Candidate search for a given effective electron mass among crystals that contain mercury

Target: an effective electron mass of 0.65 mₑ, within 0.03 mₑ, among 10 crystals that contain mercury. Candidates are calculated one at a time with rev-vdW-DF2 in CP2K 2026.2.

Earlier calculations give the following values of minimum direct gap for the candidates.

| candidate | structure | minimum direct gap (eV) |
|---|---|---|
| HgSbI2N | Amm2 | 1.467 |
| Mg3HgSe4 | P-43m | 1.159 |
| Cs4HgP2 | R-3m | 0.905 |
| HgPb4Te4Se | R3m | 0.753 |
| HgAsI2N | Amm2 | 1.290 |
| Na4HgP2 | R-3m | 0.986 |
| Hg2IF | I4mm | 2.361 |
| HgCl | I4/mmm | 2.734 |
| Rb4HgP2 | R-3m | 0.781 |
| K4HgP2 | R-3m | 0.963 |

Among crystals that contain mercury, a larger minimum direct gap mostly goes with a larger effective electron mass, according to earlier results. The search uses this. First candidate: Mg3HgSe4. Its effective electron mass is 0.12 mₑ. The value is too low. Hg2IF, with a larger minimum direct gap of 2.361 eV, comes next and gives 0.64 mₑ. This is the crystal that was sought. The search ends.